At what pressure does the lattice parameter c of MoSi2 (I4/mmm) come to 7.7741 Å? A result within 0.0040 Å is accepted, and each run is made with PET-OMAD-S in UPET 0.3.1. Only a limited set of settings is available for the calculations, namely 0, 2.5, 5 and 7.5 GPa.

The search is begun at 7.5 GPa, where 7.7506 Å is found. The next setting is fixed by the observation that pressure usually shortens the lattice parameters. As the present value is too low, the run is made at 5 GPa. It gives 7.7746 Å. Since this lies within the tolerance, no further run is needed. If the results are interpolated, exactly 7.7741 Å is expected at about 5.05 GPa.